The task is to find, among 12 films that contain oxygen, one whose electron affinity is 2.3 eV within 0.1 eV. Candidates are calculated one by one with LDA, using CP2K 2026.2. Geometries were taken from an earlier relaxation with PBE.

For every candidate the band gap is already known from earlier calculations. The table below collects these values.

| candidate | crystal structure | film | band gap (eV) |
|---|---|---|---|
| KIO4(001) | I4_1/a | 6.5 Å | 2.761 |
| ScZnInO4(11-20) | R3m | 3.4 Å | 2.163 |
| LaInCu2O4(010) | C2/m | 9.1 Å | 1.145 |
| PbSeO3(001) | P2_1/m | 12.8 Å | 3.107 |
| TiSnPb2O6(010) | Amm2 | 4.0 Å | 1.302 |
| GeSnO4(100) | P-42_1m | 7.0 Å | 1.418 |
| ScInO3(100) | C2/m | 17.3 Å | 2.225 |
| Zn3CdO4(11-20) | P3m1 | 5.0 Å | 1.260 |
| Ag2O(111) | Pn-3m | 5.6 Å | 0.654 |
| Y2Si2O7(110) | C2/m | 5.4 Å | 3.466 |
| MgZn2O3(010) | – | 15 Å, Zn at the surface | 1.441 |
| La2O3(0001) | P-3m1 | 6.2 Å | 3.726 |

Among films that contain oxygen, a larger band gap has mostly gone together with a smaller electron affinity in earlier results, and the search makes use of this. The first candidate is Y2Si2O7(110), whose electron affinity comes out at 3.0 eV. With the last value too high, La2O3(0001) is taken next, as its band gap (3.726 eV) is larger. The calculation yields 2.2 eV. This crystal is the one sought, and the search ends after two runs.